Target: a lattice parameter a of 5.07 Å (within 0.01 Å) for WO3 (P4/ncc). The pressure is varied and each setting is calculated with vdW-DF-C09 in SIESTA. The entries for this crystal cover 0, 2, 4 and 8 GPa and no other settings.

Starting at 0 GPa, the run gives 5.19 Å. The current result is too high, and pressure usually shortens the lattice parameters. The search therefore moves to 4 GPa. This gives 5.13 Å.

A straight line through the last two runs reaches the target at about 8.0 GPa. The nearest available setting, 8 GPa, gives 5.08 Å. This satisfies the tolerance. No more settings are tried.